The question was which of 13 crystals with the wurtzite structure had an elastic constant C33 of 201.8 GPa, within 10.0 GPa. I calculated the elastic constant C33 for one candidate at a time with MACE-MPA-0+D3(BJ) in MACE.

Earlier calculations had given the mean nearest-neighbour distance for every candidate, listed below.

```
candidate  mean nearest-neighbour distance (Å)
AgI                                     2.8115
BAs                                     2.0748
BN                                      1.5527
MgSe                                    2.5665
CdSe                                    2.6565
InAs                                    2.6524
ZnSe                                    2.4597
InSb                                    2.8216
CdTe                                    2.8350
AgCl                                    2.5848
ZnS                                     2.3322
InP                                     2.5603
AlSb                                    2.6575
```

Among crystals with the wurtzite structure, earlier results showed mean nearest-neighbour distance and elastic constant C33 mostly moving in opposite directions: a larger mean nearest-neighbour distance usually meant a lower elastic constant C33. This guided the choice. The search began with ZnSe, for which I got 128.3 GPa. The result was below the target, so the next candidate needed a smaller mean nearest-neighbour distance. I chose ZnS (2.3322 Å), which gave 142.3 GPa. That was too low, so I took a crystal with a smaller mean nearest-neighbour distance next: BAs, with a mean nearest-neighbour distance of 2.0748 Å. It gave 386.2 GPa. No untried candidate had a mean nearest-neighbour distance between 2.0748 Å and 2.3322 Å, which is where the results and the search rule placed the crystal we were after. I closed the search at that point. The closest value came from ZnS, at 142.3 GPa.